## Biaxial strain in the (100) plane as a means of setting the mean nearest-neighbour distance of Cu2ZnSnS4 (I-42m)

The aim is to find the biaxial strain in the (100) plane that brings the mean nearest-neighbour distance of Cu2ZnSnS4 (I-42m) to 2.3434 Å with a tolerance of 0.0007 Å. Calculations are carried out at the PBE level in VASP 6.6.1. The search is restricted to the discrete settings 0, +0.8, +1.6 and +2.4 %.

At +1.6 %, the first run returns 2.3526 Å. The result to date is too high. It is established that stretching a crystal usually moves its atoms apart, so the search continues with +0.8 %, for which a value of 2.3476 Å is obtained. A linear estimate based on the last two runs places the target near +0.13 %. The closest setting available is 0 %, which yields 2.3431 Å. The result agrees with 2.3434 Å to within the tolerance, so the search ends here, after three runs in total.

For reference, the complete set of runs is given below in order of execution.

| strain (%) | mean nearest-neighbour distance (Å) |
|---|---|
| 1.6 | 2.3526 |
| 0.8 | 2.3476 |
| 0 | 2.3431 |